# Search over biaxial strain in the (001) plane for a target density in HfSn3O8 (C2/m)

We looked for the biaxial strain in the (001) plane at which HfSn3O8 (C2/m) has a density of 7.478 g/cm³, to within 0.006 g/cm³, using PBEsol in VASP. Runs were only possible at 0, +0.8, +1.6 and +2.4 %.

The first run, at +2.4 %, gave 7.358 g/cm³. Because stretching a crystal usually lowers its density and the last result was too low, the next setting followed directly: +1.6 %. Its run gave 7.396 g/cm³.

From a linear estimate through the last two runs, the target lay at about −0.13 %. We ran the nearest available setting, 0 %, and got 7.474 g/cm³. That result met the target of 7.478 g/cm³, and no further runs were made.